One at a time, candidates from 10 films with (110) faces are calculated with PBE0@PBE in GPAW 26.7.0 until one shows an ionisation energy of 5.4 eV, within 0.1 eV. All structures used here had first been relaxed with PBEsol.

Earlier calculations give the band gap of each candidate, as listed below.

| candidate | crystal structure | film | band gap (eV) |
|---|---|---|---|
| Y2Si2O7(110) | C2/m | 5.4 Å | 6.218 |
| In2Se3(110) | Imm2 | 3.9 Å | 3.283 |
| Si3Ge2(110) | C2/m | 7.7 Å, H-capped | 2.804 |
| SiCO4(110) | C222_1 | 4.4 Å | 9.081 |
| HfSiO4(110) | F-43m | 11.7 Å | 3.395 |
| CaSO4(110) | F-43m | 9.0 Å | 6.550 |
| ZnSnP2(110) | I-42d | 6.0 Å | 1.307 |
| MgO(110) | rock salt | 17.9 Å | 4.472 |
| SiGe(110) | zinc blende | 11.8 Å, H-capped | 2.209 |
| GaAgSe2(110) | I-42d | 4.2 Å | 3.922 |

Earlier results for films with (110) faces show that those with a larger band gap mostly have a higher ionisation energy. This relation guides the choice among the candidates.

For SiGe(110), the first candidate, the calculated ionisation energy is 5.1 eV.

The value falls short of the target, so the search moves to a larger band gap, taking In2Se3(110) (3.283 eV). Its result is 6.7 eV.

The last two results, joined by a straight line, point to a band gap of about 2.410 eV. The next candidate is Si3Ge2(110), whose band gap of 2.804 eV comes closest, and it gives 5.6 eV.

Taken together, the results and the rule that guided the search place the wanted crystal at a band gap between 2.209 eV and 2.804 eV. None of the candidates not yet computed falls in this interval, so the search ends without a match. The closest result is that of Si3Ge2(110), at 5.6 eV.